Calculations with PBEsol in VASP were used to determine the pressure at which AlBN2 (P3m1) attains a minimum direct gap of 5.071 eV, within 0.010 eV. Within this study, runs can be made at 0, 2, 4 and 8 GPa and at no other setting.

The first run, at 0 GPa, gives 5.005 eV. 4 GPa was tried next, because the first run, made at the end of the range of settings, gave a value that was too low and left candidates on one side only. It gave 5.136 eV. Linear estimation from the last two results places the target near 2.0 GPa, so we ran 2 GPa, which yields 5.072 eV. No further settings were tried, as this value falls within the tolerance. The search thus required three runs.